At which biaxial strain in the (110) plane does AgCl (rock salt) have a strain normal to the plane of 4.984 %? We accept a deviation of 0.400 %. The calculations use PBE in VASP. Only the settings -3, -1.5, +1.5 and +3 % can be used for the runs.

Run 1 is at +1.5 %. We get −2.136 %. The current value is too low. Because a crystal that is stretched in a plane usually gets thinner across it, the next setting is −1.5 %. This run gives 2.306 %. A straight line through the last two runs reaches the target at about −3.3 %. The nearest available setting is −3 %. It gives 4.795 %. This lies within the tolerance. The search took three runs.